## Matching a required defect formation energy within a set of point defects in crystals that contain scandium

Among 12 point defects in crystals that contain scandium, one is sought whose defect formation energy equals 12.663 eV within 0.400 eV. The candidates are calculated one after the other with r2SCAN in the unnamed plane-wave code.

Earlier calculations provide the outward shift of the neighbours for every candidate, as shown below.

| candidate | crystal structure | defect | mean outward shift of neighbours (Å) |
|---|---|---|---|
| ScAlO3 | R3c | Al vacancy, cell of 39 atoms | 0.19 |
| ScNbC2 | R-3m | Nb vacancy, −0.5% biaxial strain in the (0001) plane, cell of 27 atoms | 0.12 |
| YScSi2O7 | C2 | Si vacancy, cell of 32 atoms | 0.22 |
| ScNbInC | P6_3mc | Nb vacancy, cell of 31 atoms | 0.11 |
| Sc3In2N5 | Immm | In-on-Sc antisite (site 2 of 2), cell of 30 atoms | 0.05 |
| Sc2AlGaO6 | Cm | O vacancy (next to 2 Al and 1 Sc), cell of 29 atoms | 0.16 |
| ScAl2GaP4 | P4/mmm | Ga-on-Sc antisite, +3% biaxial strain in the (001) plane, cell of 32 atoms | −0.06 |
| ScGaN2 | P-4m2 | N vacancy, cell of 31 atoms | −0.06 |
| Sc2AlInO6 | R3 | O vacancy (site 1 of 2), cell of 39 atoms | 0.03 |
| Sc5InN6 | P2/m | N vacancy (site 3 of 4), cell of 23 atoms | 0.07 |
| LiSc2Co | Heusler | Li-on-Sc antisite, cell of 32 atoms | −0.02 |
| Sc5N4 | R-3m | N vacancy (site 1 of 2), cell of 35 atoms | 0.07 |

The choice is guided by earlier results for point defects in crystals that contain scandium: where the outward shift of the neighbours is larger, the defect formation energy is mostly higher as well. For the Li-on-Sc antisite in LiSc2Co, the first candidate, the calculation gives 1.271 eV. To raise the result, the search moves to a larger outward shift of the neighbours: the Al vacancy in ScAlO3, with 0.19 Å, gives 12.905 eV. The search is thus complete: this crystal meets the requirement within the tolerance.